For Ge2SeS (single layer), I searched for the biaxial strain in its plane that brings the band gap to 1.41 eV ± 0.01 eV. All runs used WC in SIESTA 5.4.2. I can only run calculations at the following settings: 0, +1, +2 and +4 %.

The first run, at +2 %, gave 1.28 eV. With the value too low and only one run done, I chose 0 % as a probe. It gave 1.15 eV. The linear estimate from the two latest runs is +4.0 %. Taking the nearest setting, +4 %, I obtained 1.41 eV. The result lies within the tolerance of the target, so no further runs are needed.